The target was a volume per atom of 25.617 Å³, within 0.030 Å³, for ZrSnO4 (C2), to be reached by choosing the biaxial strain in the (001) plane. The calculations were done with PBEsol in VASP. The calculations could be set up only at the following settings: 0, +0.5, +1 and +1.5 %.

The search began at 0 %, which gave 25.209 Å³. The value so far was too low. Since stretching a crystal usually gives it more volume, the next run used +0.5 %, which gave 25.389 Å³. A straight line through the last two runs reached the target at about +1.13 %. The nearest available setting was +1 %, which gave 25.609 Å³. Since this lay within the tolerance, the search was complete.

Every run mentioned above appears in the table below, in the order it was made.

```
strain (%)  volume per atom (Å³)
0                         25.209
0.5                       25.389
1                         25.609
```